For SiC (P6_3mc), I searched for the biaxial strain in the (0001) plane that sets its strain normal to the plane to 0.19 %, within 0.04 %, using r2SCAN in GPAW. The settings available to me were limited to -2.4, -1.2, +1.2 and +2.4 %.

My first run, at −2.4 %, gives 0.45 %.
So far the value was too high. It is well established that a crystal that is stretched in a plane usually gets thinner across it, so the next setting to try was +1.2 %, and it gave −0.21 %.
A straight line through the last two runs reaches the target at about −1.0 %. The nearest setting available is −1.2 %, and it gives 0.22 %.
That result lies within the tolerance, so three runs were all it took.